Which of the films that contain silicon has the work function I was after

To find which of 15 films that contain silicon reaches a work function of 3.943 eV (within 0.060 eV), I ran LDA in VASP on one candidate after another. Here is the mean nearest-neighbour distance for each candidate, taken from earlier calculations:

| candidate | crystal structure | film | mean nearest-neighbour distance (Å) |
|---|---|---|---|
| TiSi2(010) | Fddd | 10.2 Å | 2.4896 |
| PdPtSi2(010) | Pmn2_1 | 16.6 Å | 2.3976 |
| Ta2W3MoSi3(010) | – | 9 Å, Mo at the surface | 2.4981 |
| PtSi(010) | Pnma | 7.2 Å | 2.3641 |
| SrAg2Si2(100) | I4/mmm | 8.6 Å | 2.5796 |
| NaAlSi(100) | P4/nmm | 10.2 Å | 2.6741 |
| PdPtSiGe(100) | Pmn2_1 | 7.2 Å | 2.3907 |
| NiSi2(111) | fluorite | 15.5 Å | 2.3038 |
| ZrTiSi4(010) | Amm2 | 3.6 Å | 2.4219 |
| TiSi(100) | Cmmm | 3.6 Å | 2.6425 |
| Hf2Ti3Si5(010) | – | 10 Å, Hf at the surface | 2.6057 |
| NiSi(100) | Pnma | 10.1 Å | 2.2470 |
| TiTaSi4(110) | F222 | 8.2 Å | 2.4913 |
| SrCuAgSi(11-20) | R3m | 6.3 Å | 2.5183 |
| Hf10Ga2Si3(101) | – | 10 Å, Ga at the surface | 2.6825 |

I chose the next candidate using a trend from earlier results: for films that contain silicon, a larger mean nearest-neighbour distance mostly means a smaller work function. The first run, on PtSi(010), gives 5.117 eV. Since the value is too high, the next choice is SrAg2Si2(100), whose mean nearest-neighbour distance is larger at 2.5796 Å. The result is 4.152 eV. Fitting a straight line to the last two results, the target should be at a mean nearest-neighbour distance of roughly 2.6263 Å. The closest remaining candidate is TiSi(100) (2.6425 Å), which gives 3.975 eV. So this is the crystal I was looking for.